# Formation energy across crystals of space group Cm

Search among 13 crystals of space group Cm for one with a formation energy of -0.879 eV/atom, with a tolerance of 0.050 eV/atom. The formation energy of each candidate is calculated in turn, with LDA in CP2K 2026.2. Known mean atomic mass for all candidates:

\begin{tabular}{lr}
\hline
candidate & mean atomic mass (u) \\
\hline
YAl2Ga2InP6 & 48.58 \\
ScAlInN3 & 38.13 \\
AlGa2InS6 & 47.36 \\
Sc2Sb2Te3Se3 & 95.31 \\
In5BiSb4 & 127.01 \\
AlGa2InBi3As & 122.89 \\
MgZn2CdSe2S2 & 61.19 \\
AlGa3SbPN2 & 52.11 \\
Ga2In4AsP5 & 69.04 \\
GaIn5As3P3 & 80.13 \\
Zn2AlAgSO3 & 43.21 \\
Ti2SeS3 & 45.15 \\
PbTe3S & 124.41 \\
\hline
\end{tabular}

For crystals of space group Cm, past results show a higher mean atomic mass usually together with a higher formation energy. Candidates are picked accordingly. First candidate: AlGa3SbPN2, with a formation energy of -0.287 eV/atom. The result lies above the target, so the search moves to a lower mean atomic mass. Zn2AlAgSO3, at 43.21 u, gives -1.561 eV/atom. The result lies below the target, so the search moves to a higher mean atomic mass. AlGa2InS6, at 47.36 u, gives -0.868 eV/atom. This is the crystal we were looking for, so the search stops here.